We want the biaxial strain in the (001) plane at which the minimum direct gap of ScTaO4 (P2_1/c) reaches 3.897 eV, within 0.020 eV. PBE calculations in ABINIT answer this. We can run the calculation only at -3.6, -2.4, -1.2 and 0 %.

The first run, at 0 %, gives 3.712 eV. With the first run placed at the extreme end of the range and its result too low, the search could only move in one direction. −2.4 % was therefore tried next, giving 3.904 eV. The result is within the tolerance, so no further run is needed.